Goal: find, among 10 films with (11-20) faces, a crystal with an ionisation energy of 6.57 eV, within 0.03 eV. We run HSE06@PBE in GPAW on one candidate at a time. The structures themselves were relaxed beforehand with PBE.

From earlier calculations we already know the band gap for every candidate. The table lists them.

\begin{tabular}{lrrr}
\hline
candidate & crystal structure & film & band gap (eV) \\
\hline
Al4Ga6Sb5As5(11-20) & – & 9 Å, As at the surface & 1.18 \\
KBiS2(11-20) & R-3m & 4.2 Å & 3.09 \\
Ga3InP4(11-20) & P3m1 & 9.9 Å & 2.14 \\
AlBPN(11-20) & P3m1 & 11.1 Å & 2.27 \\
AlSb(11-20) & wurtzite & 8.8 Å & 1.80 \\
GaIn2As3(11-20) & – & 11 Å, As at the surface & 1.15 \\
InAlSb2(11-20) & R3m & 6.8 Å & 0.64 \\
Ga2AsP(11-20) & – & 8 Å, As at the surface & 2.24 \\
MgSiN2(11-20) & P3m1 & 6.2 Å & 3.13 \\
LiAlO2(11-20) & R-3m & 4.2 Å & 4.13 \\
\hline
\end{tabular}

Earlier results for films with (11-20) faces show that those with a larger band gap mostly have a higher ionisation energy. We can use that to guide the choice.

We begin with AlBPN(11-20) and get an ionisation energy of 5.42 eV. Too low. Next is LiAlO2(11-20), whose band gap is larger at 4.13 eV, and it gives 6.59 eV. So the search stops here: this crystal is the one, found after two runs.